The task is to find the biaxial strain in the (010) plane that brings the minimum direct gap of SiGe2SnO8 (Immm) to 2.10 eV, within 0.02 eV. Each run is a PBEsol calculation in VASP. Only the settings -2.4, -1.6, -0.8 and 0 % are open to us.

The starting point is 0 %. There the value is 1.93 eV. The first run used an extreme setting. Its value is too low. Only settings on one side remain. The next run uses -1.6 %. It gives 2.25 eV. Fitting a straight line to the last two runs gives about -0.85 %. So the next run is at -0.8 %. It gives 2.09 eV. This falls within the tolerance. No further runs are needed.